The question considered is which share of Ga replaced by In brings the lattice parameter c of Ga5As3P2 (Imm2) to 5.65 Å, with a tolerance of 0.02 Å. It is answered by PET-OMat-S calculations in UPET. The search is restricted to the computed settings, namely 0, 40, 60, 80 and 100 %.

The search begins at 80 %, where the result is 6.01 Å. The result lies above the target. To establish the direction, a second calculation is performed at 40 %, which yields 5.85 Å.

The change was in the correct direction but too small, so the search continues to 0 %, which gives 5.65 Å. With this result the target of 5.65 Å is met within the tolerance, and the search ends.